Tuning the mean nearest-neighbour distance of SnO2 (rutile): a search over thickness of a film with (100) faces

At which thickness of a film with (100) faces does the mean nearest-neighbour distance of SnO2 (rutile) come to 2.0585 Å, within 0.0020 Å? Calculations with SevenNet-0, run in SevenNet, are used to find out. The settings open to calculation are limited to 4.8, 7.2, 9.5 and 11.9 Å.

The first run, at 4.8 Å, gives 2.0328 Å. A value below the target from the first run, taken at an end of the range, leaves only one direction open. Next in that direction is 7.2 Å, with a result of 2.0507 Å. The change was in the right direction but insufficient. At 9.5 Å, further along, the result is 2.0595 Å. The result is within the tolerance, and no further runs are needed.